Matching a wanted minimum direct gap within crystals of three elements

The minimum direct gap should be 2.375 eV, within 0.100 eV. Candidates: 11 crystals of three elements, calculated in turn with optB88-vdW in SIESTA. The calculations used structures previously relaxed with HSE06. The table lists the mean atomic mass, known beforehand, for each candidate.

```
candidate  structure  mean atomic mass (u)
V2Zn2O7         C2/m                 31.33
GeSnO4           I-4                 42.56
GeCO4            I-4                 24.77
CsCaI3          Cmcm                110.74
ZnSiO3           R-3                 28.29
CsSnI3          Cmcm                126.46
Ca2SnO4         Pbam                 37.55
GaCuTe2        I-42d                 97.12
CsPbI3          Cmcm                144.16
SiGeO4           I-4                 27.45
CsBaI3          Cmcm                130.19
```

The choice of candidates follows a trend seen earlier for crystals of three elements. Those with a higher mean atomic mass mostly have a smaller minimum direct gap. CsBaI3 is calculated first and gives 4.036 eV. To bring the value down, CsPbI3 is chosen for its higher mean atomic mass (144.16 u). Result: 2.439 eV. This crystal meets the target within the tolerance. The search stops here.